Finding a crystal with a set density of states near the Fermi level among films that contain silicon

We are looking among 10 films that contain silicon for one with a density of states near the Fermi level of 0.70 states/eV per atom, to within 0.01 states/eV per atom. Each candidate is calculated separately with PBE in the unnamed code. From earlier calculations we already know the mean nearest-neighbour distance of every candidate. Here they are:

| candidate | crystal structure | film | mean nearest-neighbour distance (Å) |
|---|---|---|---|
| NiRuSiSn(100) | Pmn2_1 | 3.7 Å | 2.3738 |
| GdScSi2(110) | Amm2 | 8.4 Å | 2.6221 |
| LaCu2Si2(100) | I4/mmm | 8.3 Å | 2.5291 |
| Ta2NbSi2Ge4(001) | C222 | 13.4 Å | 2.6360 |
| TiNbSiGe(010) | Cm | 9.1 Å | 2.5838 |
| CoNiSi2(001) | P2_1 | 8.9 Å | 2.3127 |
| Fe3Si(110) | Fm-3m | 7.9 Å | 2.4119 |
| Si4Ge4SnC(100) | Imm2 | 5.7 Å | 2.2645 |
| Pt2SiGe(100) | Pmma | 9.9 Å | 2.4682 |
| Ni2Si(110) | antifluorite | 5.6 Å | 2.2633 |

Among films that contain silicon, a larger mean nearest-neighbour distance mostly goes with a higher density of states near the Fermi level, according to earlier results. This tells us where to look first. For LaCu2Si2(100), the first candidate, the density of states near the Fermi level is 0.51 states/eV per atom. Below target, so we go to GdScSi2(110), whose mean nearest-neighbour distance is larger at 2.6221 Å. Result: 0.65 states/eV per atom. Since we fell short, we look for a larger mean nearest-neighbour distance. Ta2NbSi2Ge4(001), at 2.6360 Å, gives 0.70 states/eV per atom. This is close enough to the target of 0.70 states/eV per atom, and the search ends with this crystal after three runs.